Finding the biaxial strain in the (001) plane that gives TaO2F (P4_2/mmc) a chosen strain normal to the plane

I tried to determine the biaxial strain in the (001) plane at which TaO2F (P4_2/mmc) reaches a strain normal to the plane of -0.19 %, allowing a deviation of 0.03 %. All runs were done with PET-OMat-S in UPET 0.3.1. Only -3, -1.5, +1.5 and +3 % could be used as settings in my runs.

I started at -3 % and got 0.38 %. The value so far was too high. Since a crystal that is stretched in a plane usually gets thinner across it, I moved to +1.5 %, which gave -0.18 %. That is close enough to the target of -0.19 %, and the search ended after two runs.